Films that contain aluminium screened by density of states near the Fermi level

Here 9 films that contain aluminium are searched for a density of states near the Fermi level of 0.289 states/eV per atom, within 0.030 states/eV per atom. r2SCAN runs in GPAW 26.7.0 take them one after another. Below, the mean nearest-neighbour distance of each candidate, taken from earlier calculations.

```
candidate       crystal structure                     film  mean nearest-neighbour distance (Å)
AlB2(11-20)                P6/mmm                    7.5 Å                                1.903
Al2Pd(311)           antifluorite                    5.3 Å                                2.480
TiAl(101)                  P4/mmm                    6.9 Å                                2.766
Al4CuRu(11-20)               R-3m                    4.1 Å                                2.434
AlInAs2(10-10)              P-3m1                   13.3 Å                                2.611
Ti2AlCu(110)                 Pmmm                    9.2 Å                                2.656
Zr3Al(0001)              P6_3/mmc                    5.0 Å                                2.929
TaNb2Al9(001)                Immm                   11.5 Å                                2.695
Ti3Al2(0001)                    –  12 Å, Al at the surface                                2.851
```

The choice rests on earlier results for films that contain aluminium. There, the density of states near the Fermi level is mostly higher where the mean nearest-neighbour distance is larger. TiAl(101) comes first, with a density of states near the Fermi level of 1.166 states/eV per atom. To bring the value down, the next candidate has a smaller mean nearest-neighbour distance: Al4CuRu(11-20) (2.434 Å). It returns 0.697 states/eV per atom. The last result is above the target, so the search moves to a smaller mean nearest-neighbour distance. AlB2(11-20), with 1.903 Å, gives 0.177 states/eV per atom. In total, three runs were made. Following the rule that guided the search, the results point to a mean nearest-neighbour distance between 1.903 Å and 2.434 Å. No untried candidate has a mean nearest-neighbour distance there. The closest one was AlB2(11-20), at 0.177 states/eV per atom. This ends the search without a match.